### Selection of a crystal with a given maximum zone-centre phonon frequency without LO shift from crystals of space group P3m1 that contain nitrogen

A maximum zone-centre phonon frequency without LO shift of 663.43 cm⁻¹, within 10.00 cm⁻¹, is looked for among 8 crystals of space group P3m1 that contain nitrogen. Candidates are calculated singly with r2SCAN in the unnamed plane-wave code. For each candidate, the mean atomic mass is known beforehand. These values are listed here.

```
candidate  mean atomic mass (u)
YAlBN3                    28.12
Al3PN2                    23.32
InAlN2                    42.45
TiNb2MoN4                 48.21
HfTiCN                    63.09
MgSnN2                    42.76
ScGa5N6                   39.80
InBPN                     42.65
```

Among crystals of space group P3m1 that contain nitrogen, a higher mean atomic mass has mostly been found together with a lower maximum zone-centre phonon frequency without LO shift in earlier results. The choice of the next candidate was guided by this. InBPN is calculated first, and its maximum zone-centre phonon frequency without LO shift comes out as 913.34 cm⁻¹. Too high a value is found, so the search moves to a higher mean atomic mass. For TiNb2MoN4, with 48.21 u, 599.69 cm⁻¹ is obtained. The linear estimate from the last two results is a mean atomic mass of about 47.08 u. The remaining candidate nearest to that is MgSnN2, at 42.76 u, and it gave 676.09 cm⁻¹. Search outcome: no match. According to the guiding rule and the values computed so far, the wanted crystal should have a mean atomic mass in the range 42.76 u to 48.21 u. No candidate left untested falls within this range. The closest value, 676.09 cm⁻¹, was given by MgSnN2.